For ScAl2InN4 (P3m1), we are looking for the pressure that gives a minimum direct gap of 1.634 eV within 0.008 eV. Each run is an LDA calculation in VASP. Before these calculations, we relaxed all structures with PBE. Only 0, 3, 6 and 9 GPa are open to us as settings for the runs.

The first run, at 0 GPa, gives 1.608 eV. A value that is too low from the very end of the range narrows things down to one side. Our next run therefore used 6 GPa, and it returned 1.686 eV. The linear estimate from the two most recent runs is about 2.0 GPa, so we went to the nearest available setting, 3 GPa. That gives 1.650 eV. Between the neighbouring settings 0 GPa and 3 GPa lies the target of 1.634 eV, and neither result lands within the tolerance. The nearest is 3 GPa at 1.650 eV. For reference, a straight line through both results hits 1.634 eV at about 1.9 GPa.